Which of 14 point defects in crystals that contain silicon has a substitution energy of -0.566 eV, within 0.070 eV? The substitution energy is calculated for one candidate at a time. The calculations use PET-OMat-S in UPET 0.3.1. Earlier calculations give the change in volume per atom of each candidate. The table lists them.

| candidate | crystal structure | defect | change in volume (%) |
|---|---|---|---|
| Si2GeN4 | Pm | Al-doped, cell of 42 atoms | 1.03 |
| NiRuSi4 | P4/mmm | Pt-doped, cell of 24 atoms | 0.65 |
| RuSi | CsCl type | Al-doped, cell of 32 atoms | 0.12 |
| NiSi2 | fluorite | Co-doped, cell of 24 atoms | -0.98 |
| Ta2W2Si7Ge | Cm | As-doped, cell of 48 atoms | -0.01 |
| Si2GeC | P3m1 | N-doped, cell of 36 atoms | 0.59 |
| SiGe5N8 | R-3m | Ga-doped, cell of 28 atoms | 0.91 |
| MoSiC2 | P6_3mc | As-doped, cell of 32 atoms | 3.63 |
| Si3SnC4 | P-43m | B-doped, cell of 32 atoms | 1.34 |
| FeCo2Si | Heusler | Sb-doped, cell of 32 atoms | 2.58 |
| Si6Ge5C | P3m1 | Sb-doped, cell of 36 atoms | 1.58 |
| LuRu2Si2 | I4/mmm | Ge-doped, cell of 25 atoms | 0.72 |
| Si3GeSn | R3m | Sb-doped, cell of 30 atoms | 2.31 |
| TiSi | Cmmm | Sb-doped, cell of 32 atoms | 3.43 |

For point defects in crystals that contain silicon, earlier results link two properties. When the change in volume per atom is larger, the substitution energy is mostly higher. The search follows this trend. The first calculation is for Sb-doped Si6Ge5C. It gives a substitution energy of 0.932 eV. That is too high. So the next crystal should have a smaller change in volume per atom. The choice is Co-doped NiSi2, with a change in volume per atom of -0.98 %. It gives -0.613 eV. This is the crystal we were looking for.